**Finding the biaxial strain in the (0001) plane at which Ga3InTeSe3 (P3m1) reaches the wanted density**

For Ga3InTeSe3 (P3m1), the aim is to find the biaxial strain in the (0001) plane at which the density becomes 5.20 g/cm³, within 0.01 g/cm³. This was done with PBE+D3(BJ), using the unnamed plane-wave code. Keep in mind that we can run it at -1.5, -0.75, 0, +0.75 and +1.5 %, and at no other setting.

I started at -1.5 %, which gave 5.40 g/cm³. Up to now the value is too high. It is known that stretching a crystal usually lowers its density. Following that, the search moves on to -0.75 %, where the result is 5.34 g/cm³. A straight line through the last two runs reaches the target at about +1.00 %. The nearest setting available is +0.75 %, which gave 5.22 g/cm³. That step went the right way but not far enough, so the next run was at +1.5 %, further on. It gave 5.17 g/cm³. So no available setting works here. The results for the neighbouring settings +0.75 % and +1.5 % bracket 5.20 g/cm³, but both miss the tolerance. +0.75 % is the closer one, giving 5.22 g/cm³. If we join the two results with a straight line, it reaches 5.20 g/cm³ at about +1.05 %.